Among 10 crystals that contain antimony, we look for one with an effective electron mass of 0.08 mₑ, within 0.02 mₑ. Each candidate is calculated in turn, using HSE06 in VASP. We take the structures as relaxed with r2SCAN, a separate method from the one behind the tabulated values. From earlier calculations, the candidates have these values of band gap:

\begin{tabular}{lrr}
\hline
candidate & structure & band gap (eV) \\
\hline
BaHfSb2O8 & P-3m1 & 4.26 \\
B5SbAs4 & R3m & 1.28 \\
AgSbSe & Pnma & 0.62 \\
Ag2BiSbO4 & C2 & 2.06 \\
Al4SbAs2P & P-42m & 1.24 \\
Na2BiSbO4 & C2 & 2.03 \\
B3Sb2As & P3m1 & 1.30 \\
Hf2AlPt2Sb & I-42d & 1.36 \\
Cs2BiSbO4 & C2 & 3.31 \\
Al6SbAs3P2 & P3m1 & 1.13 \\
\hline
\end{tabular}

We choose with a rule drawn from earlier results for crystals that contain antimony: a larger band gap mostly means a larger effective electron mass. We start with Ag2BiSbO4, whose effective electron mass comes out as 0.65 mₑ. To bring the value down, we pick AgSbSe, whose band gap of 0.62 eV is smaller. This yields 0.07 mₑ. That matches 0.08 mₑ within the tolerance, so this crystal is the one sought, found after two runs.